### Screening crystals of space group I4mm for a given maximum zone-centre phonon frequency without LO shift

Which of 13 crystals of space group I4mm has a maximum zone-centre phonon frequency without LO shift of 268 cm⁻¹, within 20 cm⁻¹? The maximum zone-centre phonon frequency without LO shift is calculated with PET-OMat-S in UPET, one candidate at a time. Earlier calculations give the following values of bulk modulus for the candidates.

| candidate | bulk modulus (GPa) |
|---|---|
| InFeMo | 133 |
| HfTi3NbN5 | 270 |
| Al4CoNiPt2 | 160 |
| Ce2GaSb4As | 61 |
| FeNi3Pt | 197 |
| BaCuSn3 | 47 |
| Hf2Ti2VN5 | 254 |
| TiNbCu3 | 145 |
| Hf2TiNb2C5 | 253 |
| Fe2Co2Ni | 167 |
| InSnBi | 43 |
| ZrHfNbN3 | 261 |
| VWSi | 216 |

The choice is guided by a trend seen earlier for crystals of space group I4mm. Those with a higher bulk modulus mostly show a higher maximum zone-centre phonon frequency without LO shift.

We start with Hf2Ti2VN5. Its maximum zone-centre phonon frequency without LO shift comes out as 618 cm⁻¹. Too high, so a lower bulk modulus is wanted next. InFeMo, with 133 GPa, gives 254 cm⁻¹. This crystal is the one that was looked for, so the search stops here.